Which of the crystals that contain cerium has the wanted volume per atom

Among 9 crystals that contain cerium, I looked for one with a volume per atom of 13.766 Å³, give or take 0.300 Å³. Each candidate was calculated separately with PBE in GPAW. Here are the candidates with their known mean atomic mass:

\begin{tabular}{lrr}
\hline
candidate & structure & mean atomic mass (u) \\
\hline
LaCeZn17 & R3m & 73.18 \\
CeNi4Si & Cmmm & 67.16 \\
CeNi4Sn & Cmmm & 82.27 \\
CeNi4Pb & Cmmm & 97.02 \\
CeNi2SiGe & I4mm & 71.64 \\
CeCdNi4 & F-43m & 81.22 \\
CeTi2Sn2Sb & P4mm & 99.17 \\
CeSeO & half-Heusler & 78.36 \\
CeNi4Ge & Cmmm & 74.59 \\
\hline
\end{tabular}

The earlier results for crystals that contain cerium point to a trend: a higher mean atomic mass mostly goes along with a larger volume per atom. That's what guides the choice here.

First up: CeNi4Sn, with a volume per atom of 15.688 Å³.

That's too high, so next is a crystal with a lower mean atomic mass: CeSeO, at 78.36 u. It gives 21.121 Å³.

CeSeO went in the opposite direction to what the mean atomic mass suggested, so the mean atomic mass is only a rough guide. Since the result is above the target, I picked a crystal with a lower mean atomic mass, CeNi4Si with 67.16 u, and got 13.921 Å³.

It's within the tolerance, so this is the one. Total: three runs.